Target: an effective electron mass of 0.096 mₑ, within 0.020 mₑ, among 10 crystals of two elements. Each candidate is calculated with LDA in FLEUR MaX-R8.1, one after the other. A prior relaxation with PBEsol provided the crystal structures for these calculations.

The following table lists the band gap for each candidate, taken from earlier calculations.

```
candidate    structure  band gap (eV)
CdS           wurtzite           0.94
CsCl         rock salt           4.59
PbCl2         fluorite           3.12
CsF          rock salt           5.19
CaF2          fluorite           7.04
CaO          rock salt           3.47
ZnS        zinc blende           1.96
CuBr       zinc blende           0.36
MgS          rock salt           2.59
AlN           wurtzite           4.14
```

The choice of candidate follows a trend from earlier results for crystals of two elements: where the band gap is larger, the effective electron mass is mostly larger as well.

The first candidate is CaF2, with an effective electron mass of 0.544 mₑ. The result is too high, so the next candidate has a smaller band gap: ZnS, with 1.96 eV. It gives 0.161 mₑ. A straight line through the last two results puts the target at a band gap of about 1.10 eV. Of the remaining candidates, CdS comes nearest, at 0.94 eV, and gives 0.105 mₑ. This crystal meets the target of 0.096 mₑ, found after three runs.